Which biaxial strain in the (10-10) plane gives WB2 (P6_3/mmc) the wanted in-plane stress

To find the biaxial strain in the (10-10) plane at which WB2 (P6_3/mmc) has an in-plane stress of 4.25 GPa (within 0.60 GPa), I ran PET-MAD-S 1.6 calculations in UPET. Runs are restricted to the following settings: -1, -0.5, +0.5 and +1 %.

A first calculation at -1 % returns -6.58 GPa. So far the value is too low. The next setting follows from the fact that more stretching needs more tensile stress, which points to -0.5 %. Its result is -3.37 GPa. Drawing a straight line through the last two results gives roughly +0.69 %. The next run is at +0.5 %, the nearest available setting, and gives 2.76 GPa. Still short of the target, though moving the right way. A run further on at +1 % gives 5.70 GPa. No available setting hits 4.25 GPa within the tolerance. The target falls between +0.5 % and +1 %, and of these +1 % comes closest with 5.70 GPa. Linear interpolation between them puts the target at roughly +0.75 %.